The question is which of 10 films with (10-10) faces has a surface energy of 2.3 J/m², within 0.1 J/m². I calculated the surface energy with PBE in Quantum ESPRESSO 7.5, one candidate at a time. These are the mean nearest-neighbour distance values from earlier calculations, one per candidate:

\begin{tabular}{lrrr}
\hline
candidate & crystal structure & film & mean nearest-neighbour distance (Å) \\
\hline
ZrHf(10-10) & R-3m & 6.4 Å & 3.00 \\
BP(10-10) & wurtzite & 11.1 Å & 1.92 \\
LaI3(10-10) & P6\_3/m & 7.9 Å & 3.30 \\
CsTlI2(10-10) & P-3m1 & 9.0 Å & 3.50 \\
Zr2HfN3(10-10) & P-3m1 & 11.2 Å & 2.18 \\
Al3Pt2(10-10) & P-3m1 & 3.7 Å & 2.48 \\
HgTe(10-10) & P3\_121 & 6.8 Å & 2.76 \\
HfGaRh(10-10) & P-62m & 12.5 Å & 2.64 \\
Zr2CN(10-10) & P-3m1 & 11.2 Å & 2.27 \\
CsInI2(10-10) & P-3m1 & 17.9 Å & 3.50 \\
\hline
\end{tabular}

What helps here is that, in earlier results for films with (10-10) faces, a larger mean nearest-neighbour distance has mostly come with a lower surface energy. So the mean nearest-neighbour distance can guide which one to check. I started with CsInI2(10-10), which gives 0.1 J/m². Since the result is below the target, I picked a crystal with a smaller mean nearest-neighbour distance, Zr2CN(10-10) with 2.27 Å, and got 2.3 J/m². This one meets the target of 2.3 J/m², so the search ends here after two runs.